Using PBEsol in the unnamed plane-wave code, the shortest interatomic distance of Zr2BSe (P6_3/mmc) is calculated at several values of the biaxial strain in the plane normal to [001] until it comes to 2.442 Å, within 0.004 Å. The available settings are -4.79, -1.73, 0 and +2.49 %. Runs at other values are not possible.

The first run, at 0 %, gives 2.407 Å.

Current value: too low. Because stretching a crystal usually moves its atoms apart, the search moves toward +2.49 %. Result: 2.440 Å. Since this lies within the tolerance, the setting is accepted and the search ends.